# Finding the biaxial strain in the (010) plane that gives ZrNiSi2 (Pmn2_1) the wanted density

At which biaxial strain in the (010) plane does ZrNiSi2 (Pmn2_1) have a density of 6.18 g/cm³? We accept a deviation of 0.01 g/cm³. The calculations use PBEsol in Quantum ESPRESSO 7.5. Only the settings -1.5, -1, -0.5 and 0 % can be used for the runs.

The first run is at 0 %. It gives 6.10 g/cm³.
The value so far is too low. Since stretching a crystal usually lowers its density, we move to -0.5 %. It gives 6.12 g/cm³.
That was the right direction, but we are not there yet. Next we run at -1 %. It gives 6.15 g/cm³.
We draw a straight line through the last two results. It meets the target at about -1.50 %. We run at -1.5 %, the closest setting we have, and get 6.18 g/cm³.
The result is within the tolerance. The search is done.